TiNbSiGe (Pmmm): the pressure that gives a volume per atom of 15.1 Å³ within 0.1 Å³ is sought. Each run uses PBEsol in VASP. The grid of settings is fixed at 0, 2.5, 5 and 10 GPa, so every run has to use one of these.

The first calculation, at 0 GPa, returns 15.6 Å³.

Current result: too high. Because pressure lowers the volume per atom, 5 GPa is the setting to try next. The run gives 15.1 Å³.

Close enough to the target of 15.1 Å³. Search finished.